We want the maximum zone-centre phonon frequency without LO shift of YAs (rock salt) to equal 183.39 cm⁻¹, within 2.00 cm⁻¹. The setting we vary is the strain along [001] under uniaxial stress. Each run is a PBE calculation in CP2K 2026.2. Only the following settings can be chosen for a run: -2.25, -1.5, -0.75 and 0 %.

The first run is at 0 %. It gives 177.97 cm⁻¹. A result that is too low at the outermost setting leaves only one direction open. The subsequent run therefore used -1.5 %, for which the value was 196.80 cm⁻¹.

The last two runs define a straight line. That line hits the target near -0.43 %. We run at -0.75 %, the nearest setting, and obtain 187.24 cm⁻¹. The search ends without a match. The target is 183.39 cm⁻¹. It lies between the results for -0.75 % and 0 %, which are neighbouring settings. Neither result is within the tolerance. -0.75 % comes closest, with 187.24 cm⁻¹. By linear interpolation, the target would be reached at about -0.44 %.